To find a lattice parameter a of 5.001 Å, within 0.040 Å, among 9 crystals of space group R-3c, I ran PBEsol+D3(BJ) calculations in SIESTA for one candidate after another. The candidates and their known mean atomic masses are as follows.

| candidate | mean atomic mass (u) |
|---|---|
| Al2O3 | 20.39 |
| MgSiO3 | 20.08 |
| In2S3 | 65.16 |
| MgCO3 | 16.86 |
| CdCO3 | 34.48 |
| In2O3 | 55.53 |
| MgGeO3 | 28.99 |
| ZnCO3 | 25.08 |
| Ga2O3 | 37.49 |

Earlier results for crystals of space group R-3c show that those with a higher mean atomic mass mostly also have a larger lattice parameter a, and this is used to guide the choice of candidates. Starting with Al2O3, the result is 4.772 Å. Since the result is below the target, I chose a crystal with a higher mean atomic mass, namely ZnCO3 (25.08 u), which gave 4.661 Å. For ZnCO3, the outcome departed from the target instead of approaching it, indicating that the mean atomic mass is only a rough guide. Since the result is below the target, I chose a crystal with a higher mean atomic mass, namely Ga2O3 (37.49 u), which gave 5.019 Å. This crystal is accordingly the one that was being looked for, and no further candidates need to be examined.